For GaInO3 (P6_3/mmc), we look for the strain along [0001] under uniaxial stress at which the minimum direct gap equals 2.317 eV to within 0.005 eV. Each run uses SCAN in VASP 6.6.1. Structures used here come from earlier relaxations with PBEsol. The setting can take the values -1.6, -0.8, 0, +0.8 and +1.6 %, and runs at intermediate settings are not possible.

We start at -0.8 % and obtain 2.342 eV. Too high, but a single run does not tell us the direction. At 0 % the result is 2.315 eV.

That meets the target of 2.317 eV within the tolerance. The search ends after two runs. The runs suggest that exactly 2.317 eV corresponds to about -0.059 %.